Among 12 crystals of space group P6_3mc, a crystal with a mean nearest-neighbour distance of 1.7407 Å, within 0.0400 Å, was sought by calculating the mean nearest-neighbour distance of one candidate after another with PBE in Quantum ESPRESSO 7.5. For all candidates, the mean atomic mass is known beforehand, as shown below.

| candidate | mean atomic mass (u) |
|---|---|
| ZnS | 49 |
| TaSiC2 | 58 |
| Ge3C | 57 |
| AlSbO4 | 35 |
| SiPb3 | 162 |
| TaCuS2 | 77 |
| CdHBrO | 52 |
| SiSn3 | 96 |
| CaIn2SbP | 84 |
| HfC | 95 |
| Ga2InN3 | 49 |
| CdHClO | 41 |

The choice was guided by earlier results for crystals of space group P6_3mc, in which a higher mean atomic mass usually accompanied a larger mean nearest-neighbour distance.

The initial candidate, TaCuS2, has a calculated mean nearest-neighbour distance of 2.3102 Å. The result lies above the target, and the search moves to a lower mean atomic mass. For AlSbO4 (35 u) the calculation yields 1.7670 Å. Its result meets the target of 1.7407 Å within the tolerance, which identifies it as the crystal sought.